Using PBE in VASP 6.6.1, the biaxial strain in the (001) plane was adjusted from run to run to bring the maximum atomic spin moment of La2MnCoSi2 (P-4m2) to 0.66 μB, within 0.05 μB. The available settings are limited to -1, 0, +1 and +2 %.

Starting at 0 %, the value obtained is 0.98 μB.

Being too high, the first result leaves the direction open. A second run at +2 % returns 0.41 μB.

Drawing a straight line through the last two results puts the target near +1.1 %. At +1 %, the nearest setting available, the value is 0.64 μB.

As this is close enough to the target of 0.66 μB, no further runs were needed.